**The biaxial strain in the (001) plane at which ZnAlGaO4 (Imma) reaches the wanted density**

You wanted to know what biaxial strain in the (001) plane brings the density of ZnAlGaO4 (Imma) to 5.34 g/cm³, give or take 0.01 g/cm³. I ran PBEsol calculations in VASP to find out. The set-up only allows runs at -2.4, -1.2, 0, +1.2 and +2.4 %, so I can't check any intermediate values.

I started at 0 %, which gave 5.39 g/cm³. Because stretching a crystal usually lowers its density, a value that is too high tells you which side of the range to search. I therefore went to +1.2 % and got 5.34 g/cm³. That falls within the tolerance, so no further runs were needed.